To find the pressure that brings the Fermi velocity of VPt (Pmma) to 3.29 ×10⁵ m/s within 0.01 ×10⁵ m/s, runs with r2SCAN in VASP 6.6.1 are made at several settings. Runs could be performed at 0, 2.5, 5 and 10 GPa and at no other settings.

The search begins at 0 GPa, which gives 3.25 ×10⁵ m/s.
With the first run placed at the extreme end of the range and its result too low, the search could only move in one direction. 5 GPa was therefore tried next, giving 3.33 ×10⁵ m/s.
A straight line through the last two runs reaches the target at about 2.5 GPa. The nearest available setting is 2.5 GPa, which gives 3.29 ×10⁵ m/s.
Since this is within the tolerance of the target value, the search was complete after three runs.